The goal is a gap between filled and empty levels of 1.996 eV for SnS2 (CdI2 type), give or take 0.009 eV. The question is what share of Sn replaced by Si gets there. We use TPSSh calculations in VASP 6.6.1 to find out. The atom positions and cell shapes come from an earlier relaxation with r2SCAN+rVV10. Runs were possible at a fixed set of settings only. These were 0, 5.56, 11.11 and 16.67 %.

The search begins at 5.56 %, with a result of 2.133 eV. That is too high. One run does not show which way to go, so we try 11.11 %. It gives 2.080 eV. Draw a straight line through the last two points. It reaches the target near 19.9 %. At 16.67 %, the nearest option, the result is 1.990 eV. That is within the tolerance, and the search ends.